Selecting among crystals that contain sodium by band gap

The search covers 10 crystals that contain sodium for a band gap of 4.51 eV ± 0.20 eV. Each candidate is calculated separately with HSE06+D3(BJ) in VASP 6.6.1. The calculations used structures previously relaxed with r2SCAN.

Candidates and their mean atomic mass, known beforehand:

```
candidate              mean atomic mass (u)
NaSbO3 (R-3)                             39
Na4SeSO8 (F222)                          24
NaHF2 (R-3m)                             15
NaBiS2 (Fdd2)                            74
Na2BiSbO6 (R3)                           47
NaInF2 (R-3m)                            44
Na3PO4 (Pnma)                            20
NaBiS2 (R-3m)                            74
NaBiS2 (I4_1/amd)                        74
NaZnAs (half-Heusler)                    54
```

Earlier results for crystals that contain sodium mostly pair a higher mean atomic mass with a smaller band gap. The next candidate is chosen on that basis.

1. NaBiS2 (I4_1/amd) is calculated first and gives 1.22 eV.
2. The result is below target. Next is Na2BiSbO6, with a lower mean atomic mass of 47 u, giving 3.13 eV.
3. A straight line through the last two results puts the target at a mean atomic mass of about 27 u. Closest among those left is Na4SeSO8 (24 u), which gives 5.92 eV.
4. From a straight line through the last two points, the target lies at a mean atomic mass of roughly 36 u. NaSbO3, with 39 u, comes closest and gives 4.65 eV.

The target is met within the tolerance, and this crystal ends the search.